Selecting a crystal by volume per atom among crystals of space group Cmmm

Which of 11 crystals of space group Cmmm has a volume per atom of 13.61 Å³, within 0.10 Å³? The volume per atom is calculated with MACE-MPA-0 in MACE 0.3.16, one candidate at a time. For every candidate, the mean atomic mass is known in advance:

```
candidate    mean atomic mass (u)
NbSi3O8                     25.43
MnPt5                      171.72
NaSrTa2O6                   56.85
Co3NiSi8                    38.35
Ti2Sn3O10                   40.79
YIn3N4                      61.17
Fe7Co5Pt2                   76.84
Al6NiPt2Ru3                 76.16
Sr3Ti2SnO9                  41.42
HfTiS2O2                    53.75
TiSnO4                      38.43
```

Earlier results for crystals of space group Cmmm show that those with a higher mean atomic mass mostly have a larger volume per atom, and this guides the choice.

The first candidate is NaSrTa2O6, with a volume per atom of 13.00 Å³. Al6NiPt2Ru3 follows, as its mean atomic mass of 76.16 u is higher and the last result was too low. The result is 13.63 Å³. The search is complete, since this crystal's result is within the tolerance.